Problem: which of 15 crystals of space group P-6m2 has a maximum atomic spin moment of 1.84 μB, within 0.10 μB? The maximum atomic spin moment is calculated with PBE in FLEUR MaX-R8.1, one candidate at a time. Known densities of states near the Fermi level of the candidates, from earlier calculations, are listed below.

| candidate | DOS within 0.2 eV of the Fermi level (states/eV per atom) |
|---|---|
| ScCo4Si | 1.2 |
| AlCo6Mo | 1.2 |
| TaMnN2 | 0.5 |
| Co2Ru4WMo | 1.1 |
| AlCo3 | 0.8 |
| ScV2IN2 | 0.8 |
| Al5Co3Ru2 | 0.8 |
| CoCuAg2 | 0.7 |
| Co5Cu3 | 0.8 |
| Mn2PbSb | 0.5 |
| Ru6GePb | 1.4 |
| NbCo6W | 0.8 |
| LiGd2ZnIn2 | 0.7 |
| AlCo2Ag | 1.2 |
| AlCo2Ni | 1.2 |

Among crystals of space group P-6m2, a higher density of states near the Fermi level has mostly gone with a smaller maximum atomic spin moment in earlier results, so the search uses this as a guide.

Starting with Co2Ru4WMo, the result is 1.39 μB.

Since the value is too low, the search moves to a lower density of states near the Fermi level. The choice is AlCo3 (0.8 states/eV per atom), which gives 1.71 μB.

Too low. Next is CoCuAg2, chosen for its lower density of states near the Fermi level of 0.7 states/eV per atom, and it gives 1.85 μB.

Here the crystal meets the target of 1.84 μB, and no further candidates need checking.